Matching a target density in Ca2SiO4 (I4/mmm) by varying the biaxial strain in the (110) plane

For Ca2SiO4 (I4/mmm), a density of 3.661 g/cm³ is wanted, within 0.008 g/cm³. The biaxial strain in the (110) plane that gives it is found from rigid-ion Morse calculations in LAMMPS. Available settings: -1, 0, +1 and +2 %. No other settings can be run.

First, 0 % is tried. It gives 3.715 g/cm³. The present value is too high. The side to search is set by a known relation: stretching a crystal usually lowers its density. Accordingly +1 % is used. It yields 3.659 g/cm³.

This is within the tolerance, and the search ends. For exactly 3.661 g/cm³, about +0.96 % would be needed. This is found by interpolation between the runs.